Matching a prescribed ionisation energy within a set of films that contain indium

The aim is an ionisation energy of 5.69 eV (within 0.03 eV) among 11 films that contain indium. PBE calculations in PySCF treat one candidate at a time. From earlier calculations, the band gap of every candidate is already known and is given in the following table.

\begin{tabular}{lrrr}
\hline
candidate & crystal structure & film & band gap (eV) \\
\hline
AlIn2As3(100) & I-4m2 & 6.4 Å & 0.39 \\
In2AsP(10-10) & – & 8 Å, P at the surface & 1.01 \\
InSb(110) & – & 9 Å, Sb at the surface & 0.74 \\
AlInBiSb(11-20) & R3m & 9.2 Å & 0.67 \\
AlInP2(11-20) & R3m & 8.1 Å & 1.56 \\
In2SbP(11-20) & – & 9 Å, Sb at the surface & 0.86 \\
InAs(11-20) & wurtzite & 8.7 Å & 1.03 \\
In4BiSbP2(11-20) & – & 9 Å, Bi at the surface & 0.81 \\
In2SbAs(11-20) & R3m & 6.8 Å & 0.39 \\
In3AsP2(100) & I-4m2 & 6.4 Å & 0.61 \\
In3SbAs2(110) & – & 13 Å, Sb at the surface & 0.26 \\
\hline
\end{tabular}

Guided by earlier results for films that contain indium, in which a larger band gap mostly accompanies a higher ionisation energy, the search picks candidates accordingly. First in line is In2SbAs(11-20), with an ionisation energy of 4.68 eV. Since the value is too low, AlInP2(11-20) is tried next, having a larger band gap of 1.56 eV. It yields 5.71 eV. The result matches the target of 5.69 eV, so this crystal is the one sought.